The maximum zone-centre phonon frequency without LO shift of Al2CdS4 (I-4) is to be brought to 463 cm⁻¹, within 3 cm⁻¹, by choice of the pressure. Runs at several settings are calculated with PBEsol in VASP 6.6.1. Only the settings 0, 2, 4 and 6 GPa can be used for the runs.

A first run at 0 GPa gives 445 cm⁻¹. Too low a value was returned by the first run, made at an extreme setting. This left settings on a single side, of which 4 GPa was taken next. It gave 482 cm⁻¹. A straight line through the last two runs reaches the target at about 1.9 GPa. The nearest available setting, 2 GPa, gives 465 cm⁻¹. The target of 463 cm⁻¹ is reached within the tolerance. No further settings were tried.